## Finding a wanted ionisation energy among films that contain cadmium

The aim is to find which of 11 films that contain cadmium has an ionisation energy of 6.201 eV, within 0.050 eV. The ionisation energy is calculated with r2SCAN in the unnamed plane-wave code, one candidate at a time.

Values of the band gap for the candidates are known from earlier calculations and are collected below.

| candidate | crystal structure | film | band gap (eV) |
|---|---|---|---|
| MgCd2O3(11-20) | P3m1 | 5.2 Å | 1.56 |
| Cd3SeS2(11-20) | P-3m1 | 7.7 Å | 0.61 |
| Zn4CdTeSe4(11-20) | R3m | 6.1 Å | 2.21 |
| CdHgTeSe(11-20) | P3m1 | 9.1 Å | 1.31 |
| BeCdSn2P4(100) | I-4 | 14.2 Å | 0.18 |
| Cd2Hg3Te3Se2(010) | Cm | 6.9 Å | 1.28 |
| Cd5SeS4(11-20) | R3m | 6.3 Å | 2.09 |
| Cd2SiO4(010) | Pbam | 14.6 Å | 1.11 |
| K2ZnCdBi2(11-20) | P-6m2 | 7.2 Å | 0.50 |
| Zn2Cd2SeS3(11-20) | R3m | 4.0 Å | 2.67 |
| CdTe(11-20) | wurtzite | 11.5 Å | 1.93 |

Earlier results for films that contain cadmium indicate that the band gap and the ionisation energy mostly rise together. Candidates with a larger band gap are therefore expected to have a higher ionisation energy. The first candidate is BeCdSn2P4(100), whose ionisation energy comes out as 4.870 eV. This is too low, so the next candidate should have a larger band gap: CdTe(11-20), with 1.93 eV. It gives 5.628 eV. The value falls short of the target. The next choice is Zn2Cd2SeS3(11-20), which has a larger band gap of 2.67 eV, and the calculation gives 6.211 eV. This crystal meets the target of 6.201 eV within the tolerance, and the search ends after three runs.